We want to find the pressure at which Ba2LaSbO6 (C2/m) has a lattice parameter c of 6.022 Å, to within 0.006 Å, using PBEsol in VASP 6.6.1. Only the settings 0, 3, 6 and 12 GPa are available for runs, so the search is limited to these.

Starting from 6 GPa, the result is 6.070 Å.

Our current value is too high. Physics points the way here: pressure usually shortens the lattice parameters. Following that, we moved to 12 GPa and obtained 6.019 Å.

With 6.019 Å at 12 GPa, the target of 6.022 Å is met, and the search ends after two runs.

An interpolation between the runs places the exact value of 6.022 Å at about 11.65 GPa.